The aim is to identify, among 8 crystals that contain selenium, one with a quasiparticle mass enhancement of 1.12 within 0.02, and to this end the candidates are calculated one at a time with PBEsol+DMFT in w2dynamics. Before these calculations were carried out, the crystal structures had been relaxed with a different method, rev-vdW-DF2. The calculations assume a paramagnet at 600 K. As a starting point, the table below collects the maximum lasting d-shell moment of each candidate, as obtained in earlier calculations.

| candidate | max. lasting moment of a d shell (μB) |
|---|---|
| VSeS (R-3m) | 0.48 |
| CrNi2Se4 (P-42m) | 0.26 |
| NbSe2 (R3m) | 0.28 |
| VSe2 (CdI2 type) | 0.54 |
| CrCu2Se4 (P-42m) | 0.17 |
| VSe2 (R3m) | 0.58 |
| NbSeS (R-3m) | 0.16 |
| HfVSe4 (P-3m1) | 0.98 |

Earlier results for crystals that contain selenium show that those with a larger maximum lasting d-shell moment mostly have a larger quasiparticle mass enhancement, and this trend guides the choice of candidates. The search opens with VSeS, for which the quasiparticle mass enhancement comes to 1.45. Since this is too high, a crystal with a smaller maximum lasting d-shell moment is taken next: NbSeS, with a maximum lasting d-shell moment of 0.16 μB, which gives 1.11. With this result, the crystal in question is identified as the one that was sought, after two runs in total.